**Tuning the lattice parameter a of BN (wurtzite) by pressure**

For BN (wurtzite), we look for the pressure that gives a lattice parameter a of 2.5208 Å within 0.0008 Å, using MS2 calculations in GPAW. Runs are possible only at 0, 2, 4 and 8 GPa, and the search therefore stays within this set.

At 0 GPa, the first calculation yields 2.5368 Å.
The current value is too high. Since pressure usually shortens the lattice parameters, the search moves to 4 GPa, which gives 2.5284 Å.
A straight line through the two latest runs points to about 7.6 GPa. The closest available setting, 8 GPa, returns 2.5204 Å.
The value falls within the tolerance. We stop the search.